At which share of Mn replaced by Ti does the lattice parameter a of Ca2Mn3O8 (C2/m) reach 11.029 Å, within 0.006 Å? This was determined with PBEsol calculations in VASP 6.6.1. Runs are restricted to 0, 33.3, 66.7 and 100 %.

The search begins at 0 %, where the result is 10.966 Å. The first run was made at one end of the available range, and its result was too low. Only settings on one side of it therefore remain, and the next run uses 33.3 %, which gives 11.012 Å. A further step in the same direction, to 66.7 %, gives 11.044 Å. No available setting meets the target. Between the neighbouring settings 33.3 % and 66.7 % the results bracket 11.029 Å, but both lie outside the tolerance. Linear interpolation gives about 51 % for the target, and the closest result is that of 66.7 %, at 11.044 Å.